### Identification of a crystal with a target density among crystals that contain palladium

Calculations with PBEsol in VASP are used to search 16 crystals that contain palladium for one with a density of 6.71 g/cm³, within 0.30 g/cm³. Only one candidate is calculated at a time.

The mean atomic mass of each candidate is already known and is listed below.

\begin{tabular}{lrr}
\hline
candidate & structure & mean atomic mass (u) \\
\hline
PdGe3 & ReO3 type & 81 \\
NiPdIrWMo & Cm & 127 \\
Pd3PbC & Pm-3m & 108 \\
PdSn & Pnma & 113 \\
GaPdH5 & P4/mmm & 26 \\
PdTe2 & CdI2 type & 121 \\
TiPd & CsCl type & 77 \\
PdRh & R-3m & 105 \\
LuPd & CsCl type & 141 \\
InPd & CsCl type & 111 \\
BaPd2As2 & P4/mmm & 100 \\
Pd4B & Pmm2 & 87 \\
LiPd & WC type & 57 \\
Be3Pd & I4/mmm & 33 \\
PdS & P4\_2/m & 69 \\
InPd & rock salt & 111 \\
\hline
\end{tabular}

Earlier results for crystals that contain palladium show a tendency for a higher mean atomic mass to go with a higher density, and this tendency guides the search.

The first candidate chosen is PdSn. Its density is calculated as 9.85 g/cm³. As the result is too high, TiPd is taken next, its mean atomic mass of 77 u being lower. The calculation gives 8.35 g/cm³. The linear estimate from the last two results is a mean atomic mass of about 38 u. Since Be3Pd, at 33 u, is the closest candidate remaining, it is calculated next, giving 5.71 g/cm³. A straight-line estimate gives a mean atomic mass of approximately 50 u for the target. Of the candidates left, LiPd lies nearest, at 57 u, and a value of 6.98 g/cm³ is found. This crystal meets the target within the tolerance, and no further candidates are examined after four runs.